The question here is at which biaxial strain in the (0001) plane the minimum direct gap of AlIn3O6 (R3) reaches 1.607 eV, within 0.010 eV. We'll answer it with LDA calculations in CP2K. Before any of this, the crystal structures were relaxed using PBE. Keep in mind that the choices are -1.6, -0.8, 0, +0.8 and +1.6 %. We can't do a run at any other setting.

We start at 0 % and get 1.507 eV.

We're under the target. To see which way things go, we try +0.8 %, and that gives 1.438 eV.

If you draw a straight line through the last two points, it reaches the target near −1.16 %. So we go to −0.8 %, the closest available, and get 1.566 eV.

From a straight line through the last two runs, the target should be around −1.31 %. We run at −1.6 %, the nearest available setting, and get 1.614 eV.

So we're within the tolerance, and that ends the search.